## Finding the share of S replaced by Se that gives MgCdS2 (P3m1) a chosen mean nearest-neighbour distance

This search looks for the share of S replaced by Se that gives MgCdS2 (P3m1) a mean nearest-neighbour distance of 2.618 Å ± 0.006 Å. The runs are made with PBE in VASP 6.6.1. The available settings are limited to 0, 16.7, 66.7, 83.3 and 100 %.

A first calculation at 0 % yields 2.494 Å. The first run used an end setting. Its result is too low. So the remaining candidates all lie on one side. The run at 16.7 % comes next. It yields 2.509 Å. The result is still short of the target, though it moved the right way. The next run, at 66.7 %, gives 2.542 Å.

The direction was right, but the step was too small. The next run is at 83.3 % and gives 2.579 Å. That moved toward the target but stopped short. A run further on, at 100 %, gives 2.622 Å. This matches the target of 2.618 Å within the tolerance. The search stops here. Interpolated between the runs, the setting for exactly 2.618 Å is about 98.4 %.

The table lists each run described above, in order.

<table>
<tr><th>share replaced (%)</th><th>mean nearest-neighbour distance (Å)</th></tr>
<tr><td>0</td><td>2.494</td></tr>
<tr><td>16.7</td><td>2.509</td></tr>
<tr><td>66.7</td><td>2.542</td></tr>
<tr><td>83.3</td><td>2.579</td></tr>
<tr><td>100</td><td>2.622</td></tr>
</table>